### Which of the crystals that contain sulfur has the maximum zone-centre phonon frequency without LO shift we want

You wanted to know which of the 15 crystals that contain sulfur has a maximum zone-centre phonon frequency without LO shift of 224 cm⁻¹, within 10 cm⁻¹. Since the maximum zone-centre phonon frequency without LO shift has to be calculated for one candidate at a time, I ran them one after another with WC in SIESTA.

The table below lists the volume per atom of each candidate, taken from earlier calculations.

```
candidate	volume per atom (Å³)
ZnSnS2 (R-3m)	19.805
NaLiS2 (P6_3/mmc)	19.457
Zn4HgSe2S3 (Cm)	21.970
AgGaS2 (I-42d)	21.336
ScS (rock salt)	17.095
Pb4TeSe2S (Pmm2)	29.600
RbLaS2 (R-3m)	30.008
HgS (P6_3mc)	26.026
AgBiS2 (R-3m)	21.447
MoSO (P4/nmm)	13.604
Pb2SO (Pmma)	21.515
SrCd2S3 (Cmmm)	25.329
Cd2PbSe2S (P-3m1)	23.650
ZnHgS2 (P6_3mc)	22.533
Li2AuAsS4 (P-42m)	20.886
```

For crystals that contain sulfur, earlier results show the volume per atom and maximum zone-centre phonon frequency without LO shift mostly move in opposite directions: where the volume per atom is larger, the maximum zone-centre phonon frequency without LO shift is mostly lower. That guided the choice.

1. For Pb2SO, the first one I calculated, the result was 299 cm⁻¹.
2. This was too high, which called for a larger volume per atom. I chose Cd2PbSe2S at 23.650 Å³, and the result was 219 cm⁻¹.

That makes this crystal the one being looked for, and the search stops here.